This search looks for the pressure at which the basal-plane lattice thermal conductivity at 300 K of Al2SbAs (P-4m2) comes to 35.4 W/(m K), within 0.4 W/(m K), using PBEsol in VASP. Our setup supports runs at 1, 2, 3 and 4 GPa only.

The search begins at 1 GPa, with a result of 37.4 W/(m K). Because the first run already sits at an extreme setting and its value is too high, the search can only move in one direction. The next run takes 2 GPa and yields 36.2 W/(m K). A straight line through the last two runs reaches the target at about 2.7 GPa. The nearest available setting is 3 GPa, which gives 34.4 W/(m K). The target of 35.4 W/(m K) lies between the results for 2 GPa and 3 GPa, which are neighbouring settings, but neither result falls within the tolerance. The closest is 2 GPa, with 36.2 W/(m K). A straight line between the two results reaches the target at about 2.4 GPa.